# A target band gap among crystals of space group I4_1/a

Among 12 crystals of space group I4_1/a, a crystal with a band gap of 5.6 eV within 0.2 eV is sought. The band gap is calculated for one candidate at a time, with mBJ in VASP 6.6.1. The crystal structures had been relaxed beforehand with PBEsol.

Known values of mean atomic mass for all candidates are given in the following table.

<table>
<tr><th>candidate</th><th>mean atomic mass (u)</th></tr>
<tr><td>Li2Si2O5</td><td>16.7</td></tr>
<tr><td>KTcO4</td><td>33.3</td></tr>
<tr><td>ZrGeO4</td><td>38.0</td></tr>
<tr><td>Na2Si2O5</td><td>20.2</td></tr>
<tr><td>K2Si2O5</td><td>23.8</td></tr>
<tr><td>BiAsO4</td><td>58.0</td></tr>
<tr><td>SrWO4</td><td>55.9</td></tr>
<tr><td>CaAu2O4</td><td>71.1</td></tr>
<tr><td>TiSnO4</td><td>38.4</td></tr>
<tr><td>ZrHfO4</td><td>55.6</td></tr>
<tr><td>SrAu2O4</td><td>77.9</td></tr>
<tr><td>InAsO4</td><td>42.3</td></tr>
</table>

For crystals of space group I4_1/a, earlier results indicate that the band gap is mostly smaller where the mean atomic mass is higher. Candidates are chosen accordingly.

The search starts with SrWO4, which gives 5.3 eV. With the result too low, ZrHfO4 is calculated next, as its mean atomic mass of 55.6 u is lower. The value obtained is 5.5 eV. This is the crystal that was looked for. The search is concluded after two runs.